Crystals that contain nitrogen: selection by density

Which of 13 crystals that contain nitrogen has a density of 11.42 g/cm³, within 0.20 g/cm³? To answer this, the density is calculated for one candidate at a time with RPBE in GPAW 26.7.0. Listed below is the mean atomic mass of each candidate, known before the search.

| candidate | structure | mean atomic mass (u) |
|---|---|---|
| AlN | zinc blende | 20.49 |
| GaInN2 | P3m1 | 53.14 |
| ZrN | NiAs type | 52.62 |
| TiN | rock salt | 30.94 |
| HfRuN2 | P4/mmm | 76.89 |
| InN | wurtzite | 64.41 |
| MgSiN2 | P3m1 | 20.10 |
| Sc2GaN3 | P3m1 | 33.61 |
| YInN2 | P3m1 | 57.94 |
| Mg3SiGe2N6 | P31m | 27.53 |
| GaInN2 | R-3m | 53.14 |
| Y3AlN4 | P-43m | 43.72 |
| LuYGaN3 | Imm2 | 62.60 |

Previous results show a trend within crystals that contain nitrogen: a higher mean atomic mass mostly goes with a higher density. The search uses this to choose.

The search starts with GaInN2 (P3m1), whose density is found to be 6.15 g/cm³. A higher mean atomic mass is needed after this low result, and InN, at 64.41 u, is calculated next, giving 6.53 g/cm³. The value is below the target. Moving to a higher mean atomic mass, the search turns to HfRuN2 (76.89 u), which gives 11.43 g/cm³. This crystal is therefore the one sought, and the search ends.